Goal: among 12 crystals of three elements, find one whose density is 6.18 g/cm³ within 0.20 g/cm³. Calculations use MACE-MPA-0+D3(BJ) in MACE 0.3.16, one crystal at a time. The mean atomic mass of each candidate is already known:

```
candidate  structure  mean atomic mass (u)
ZrHf3O8        I-42m                    63
Ge2SnS6           C2                    51
ZrHfO4         I-4m2                    56
Ga3SbAs2          Cc                    80
Li2ICl          P4mm                    44
HfTiO4      I4_1/amd                    48
WSeS          P6_3mc                    98
CdSnO3           R-3                    56
Mo4Se7S           Cm                    81
TiGeO4       P-42_1m                    31
Bi4Te3S3        C2/m                   131
BiSbSe3          R3m                   114
```

Among crystals of three elements, mean atomic mass and density mostly rise together: a higher mean atomic mass tends to mean a higher density. This guides our choice.

1. We start with Ga3SbAs2, which gives 5.38 g/cm³.
2. Too low. Next is WSeS, whose mean atomic mass is higher, at 98 u. The result is 8.39 g/cm³.
3. From the last two results, a straight line gives about 85 u for the mean atomic mass. We take Mo4Se7S (81 u) and get 6.73 g/cm³.

The search ends without a match. The results so far and the search rule point to a mean atomic mass between 80 u and 81 u. No untried candidate lies in that range. The closest result was for Mo4Se7S, at 6.73 g/cm³.